**Locating a prescribed density within crystals of space group P-4m2**

Among 11 crystals of space group P-4m2, the search looks for a density of 15.026 g/cm³, allowing 0.400 g/cm³. Each candidate is calculated separately with optB88-vdW in VASP. The following table gives the mean atomic mass of each candidate, known before the search.

```json
[
  {"candidate": "SiPbC2", "mean atomic mass (u)": 64.83},
  {"candidate": "Zr2PdSb3", "mean atomic mass (u)": 109.02},
  {"candidate": "TaAl2W5", "mean atomic mass (u)": 144.26},
  {"candidate": "SiGe2C", "mean atomic mass (u)": 46.34},
  {"candidate": "GePbC2", "mean atomic mass (u)": 75.96},
  {"candidate": "MgCdTe2", "mean atomic mass (u)": 97.98},
  {"candidate": "Al2W5Mo", "mean atomic mass (u)": 133.64},
  {"candidate": "GaBP2", "mean atomic mass (u)": 35.62},
  {"candidate": "Ge3C", "mean atomic mass (u)": 57.48},
  {"candidate": "In2AsP", "mean atomic mass (u)": 83.88},
  {"candidate": "SnPbC2", "mean atomic mass (u)": 87.48}
]
```

For crystals of space group P-4m2, earlier results link a higher mean atomic mass to a higher density in most cases. Candidates are chosen with this in mind.

The first candidate is Ge3C. Its density comes out as 5.324 g/cm³.

Below target, so the next candidate is TaAl2W5, with a higher mean atomic mass of 144.26 u. It gives 15.078 g/cm³.

The crystal meets the criterion, so no further candidate is needed. Total: two runs.